For BeTe (NiAs type), the question was at which pressure its volume per atom would equal 15.6 Å³, to within 0.2 Å³. Runs with WC in GPAW were made to answer it. Runs were possible at 0, 5, 10 and 20 GPa and at no intermediate or further settings.

The first run, at 10 GPa, gave 16.9 Å³.

The value so far was too high. Since pressure lowers the volume per atom, the next run used 20 GPa, which gave 15.6 Å³. The search was therefore finished, having reached 15.6 Å³ within the tolerance.